This section looks for one among 11 crystals that contain beryllium with a minimum direct gap of 0.231 eV, within 0.050 eV. Candidates are calculated one at a time with PBEsol in the unnamed plane-wave code.

Below, the formation energy of each candidate is given. All values stem from earlier calculations.

| candidate | structure | formation energy (eV/atom) |
|---|---|---|
| MgBeSi2As4 | I-4 | -0.202 |
| BeAg2GeS4 | I-4 | -0.462 |
| BePbN2 | I-42d | 0.051 |
| Be2CdHgS4 | P3m1 | -0.617 |
| Be4Se3O | P-43m | -1.054 |
| BeCd4Te4Se | R3m | -0.358 |
| BeCdSeS | Pmm2 | -0.697 |
| ZnBe2CdTe3Se | Cm | -0.428 |
| BeAg2SnSe4 | I-4 | -0.344 |
| BeAl2SiP4 | I-42m | -0.454 |
| MgBe4Se4S | Imm2 | -0.900 |

Among crystals that contain beryllium, the formation energy and the minimum direct gap mostly move in opposite directions. So a higher formation energy points to a smaller minimum direct gap. This guides the next choice. The first candidate is BeAg2GeS4. Its minimum direct gap comes out as 1.337 eV. This is too high. So the next candidate should have a higher formation energy. It is BePbN2, with a formation energy of 0.051 eV/atom. It gives 0.222 eV. This crystal is the one sought. The search took two runs.